A search over the pressure for a chosen volume per atom of Al2O3 (R-3c)

This search aims to find the pressure at which Al2O3 (R-3c) attains a volume per atom of 8.255 Å³, to within 0.010 Å³, using rigid-ion Morse calculations in LAMMPS. Because the runs could be performed only at 0, 2, 4 and 6 GPa, the search for the wanted value is restricted to these settings.

We begin at 2 GPa, which yields 8.278 Å³. The value so far was too high. Because pressure lowers the volume per atom, the next run used 4 GPa, which gave 8.220 Å³. Although the results for the adjacent settings 2 GPa and 4 GPa enclose the target of 8.255 Å³, both lie outside the tolerance, so the search found no suitable setting. The closest is 2 GPa, with 8.278 Å³, and a straight-line estimate puts the crossing at about 2.8 GPa.